We searched 10 crystals of two elements for a minimum direct gap of 3.19 eV within 0.09 eV, running revPBE in SIESTA on one candidate at a time.

The mean atomic mass was already known for each candidate and is listed below.

| candidate | structure | mean atomic mass (u) |
|---|---|---|
| Nb2O5 | C2/m | 37.97 |
| WO3 | Cmcm | 57.96 |
| Cu2O | Pn-3m | 47.70 |
| BP | zinc blende | 20.89 |
| TiO2 | C2/m | 26.62 |
| TiO2 | C222_1 | 26.62 |
| BN | wurtzite | 12.41 |
| GeO2 | P6_222 | 34.88 |
| ZnO | P4_2/mnm | 40.69 |
| BeTe | wurtzite | 68.31 |

Among crystals of two elements, earlier results had shown that the minimum direct gap was mostly smaller where the mean atomic mass was higher. We used this to pick candidates.

The search began with GeO2, at 2.65 eV. The result was below the target, so TiO2 (C222_1) came next, at a lower mean atomic mass of 26.62 u. It gave 3.22 eV. After two runs, TiO2 (C222_1) gave 3.22 eV and met the target.